Among 12 crystals of two elements, the search is for a crystal with a minimum direct gap of 2.395 eV, within 0.100 eV, and the candidates are taken one by one and calculated with PBE using the unnamed code.

The formation energy of each candidate, known from earlier calculations, is listed in the following table.

| candidate | structure | formation energy (eV/atom) |
|---|---|---|
| Mg3As2 | Pn-3m | -0.4651 |
| SnO2 | P4_2/nmc | -1.4555 |
| Ta2O5 | I4/mmm | -2.7280 |
| BaS | P6_3/mmc | -2.0362 |
| MgS2 | P6_3/mmc | -0.8450 |
| Al2O3 | C2/m | -2.9731 |
| SiGe | P2_1 | 0.0195 |
| SiGe | zinc blende | 0.0249 |
| BaS | NiAs type | -2.0352 |
| La2O3 | P-3m1 | -3.3956 |
| Sc2O3 | R-3c | -3.5065 |
| SnF2 | P4_12_12 | -2.2667 |

Previous results for crystals of two elements suggest an opposing trend: where the formation energy is higher, the minimum direct gap is mostly smaller, and the search draws on this.

The first crystal calculated is SiGe (zinc blende), which gives 1.345 eV.

With the value too low, the next choice is MgS2, which has a lower formation energy of -0.8450 eV/atom and gives 0.982 eV.

Contrary to what the rule of thumb suggests, the value for MgS2 lies further from the target, and the formation energy clearly does not account for everything. The search proceeds nonetheless. Because the value is below the target, BaS (NiAs type) is tried next, since its formation energy of -2.0352 eV/atom is lower. It returns 2.421 eV.

This crystal thus meets the target of 2.395 eV, which concludes the search.